Locating the target mean nearest-neighbour distance in a screen of crystals of four elements

This report tracks a search among 13 crystals of four elements for a mean nearest-neighbour distance of 2.1315 Å within 0.0200 Å, using MACE-MPA-0 in MACE 0.3.16, one candidate per run. Known mean atomic masses of the candidates:

```
candidate,structure,mean atomic mass (u)
Ge2SnTe2S,Cm,91.9
ZrHfTi2S8,P422,51.8
Ta2Nb2SiN2,I-4m2,86.3
Na2NbSbO6,P4/mmm,35.7
Ta2NbPN2,Pm,85.6
CoNiSi2Bi2,R3m,98.6
La2ScInO6,P4/mmm,53.4
Lu2ScGaO6,P-6m2,56.1
Cr2PdRuP4,P-3m1,54.4
AlGaIn2P4,Pc,56.3
Sr2ScTaO6,C2/c,49.7
Ba2LaTaO6,P4/mmm,69.1
Hf2SiSnO8,P-1,52.6
```

Earlier results show that for crystals of four elements the mean atomic mass and the mean nearest-neighbour distance mostly rise together: a higher mean atomic mass, a larger mean nearest-neighbour distance. The choice follows this rule.

Run 1, CoNiSi2Bi2: 2.5563 Å.

This is too high, so next is a crystal with a lower mean atomic mass: AlGaIn2P4, with 56.3 u. It gives 2.4320 Å.

The result is above the target, so the next candidate has a lower mean atomic mass. Sr2ScTaO6, at 49.7 u, gives 2.1422 Å.

The target of 2.1315 Å is met, and the search ends with this crystal.